# The strain along [110] under uniaxial stress at which GePbC2 (P-4m2) attains a specified maximum zone-centre phonon frequency without LO shift

This brief records a search for the strain along [110] under uniaxial stress that brings the maximum zone-centre phonon frequency without LO shift of GePbC2 (P-4m2) to 623.62 cm⁻¹, to within 0.90 cm⁻¹, using PBEsol as implemented in Quantum ESPRESSO. Results can be obtained at -2, -1, 0, +1 and +2 %. Intermediate or additional settings are not available.

A first calculation is made at 0 %, with the result 632.82 cm⁻¹. Being too high, the result calls for a second run to establish the direction. At −2 %, the value is 640.92 cm⁻¹. On a linear estimate from the last two runs, about +2.3 % is required. The run at +2 %, closest to this, gives 623.33 cm⁻¹. The target is thereby reached within the tolerance, which ends the search after a total of three runs.